Which of 15 crystals that contain mercury has a band gap of 1.34 eV, within 0.07 eV? The band gap is calculated with HSE06@PBE in GPAW 26.7.0, one candidate at a time. Before these calculations, all structures had been relaxed with PBEsol.

For every candidate the mean atomic mass is available beforehand:

| candidate | mean atomic mass (u) |
|---|---|
| Hg3PbTe2Se2 (Cm) | 153 |
| Zn3HgS4 (P-4m2) | 66 |
| AlInHgTe4 (I-4) | 122 |
| MgZn3Hg2S6 (Cm) | 68 |
| Al2HgS4 (spinel) | 55 |
| Cd3HgTe4 (Pm) | 131 |
| AlHgBiTe4 (I-4) | 135 |
| HgPbSe2 (P3m1) | 141 |
| Cd4HgTe5 (Cm) | 129 |
| Mg6Zn4CdHgO12 (P1) | 38 |
| Ba2CdHgS4 (Pmn2_1) | 89 |
| MgBeHg2S4 (P3m1) | 70 |
| Zn6CdHgS8 (P3m1) | 60 |
| GaInHgS4 (I-4) | 73 |
| Zn2CdHgS4 (P1) | 72 |

Within crystals that contain mercury, earlier data link a higher mean atomic mass with a smaller band gap in most cases. This guides the choice, and the rule is not applied beyond crystals that contain mercury.

Starting with AlInHgTe4, the calculated band gap is 1.67 eV. The result exceeds the target. Next is HgPbSe2, whose mean atomic mass is higher at 141 u, and it gives 0.97 eV. A linear estimate through the last two points gives a mean atomic mass of about 131 u, so Cd3HgTe4, at 131 u, is next. It yields 1.07 eV. The result falls short of the target. Next is Cd4HgTe5, whose mean atomic mass is lower at 129 u, and it gives 1.10 eV. Search ended without a match. The results so far and the search rule place the wanted crystal at a mean atomic mass between 122 u and 129 u, but none of the untried candidates falls in that range. The closest result was that of Cd4HgTe5, at 1.10 eV.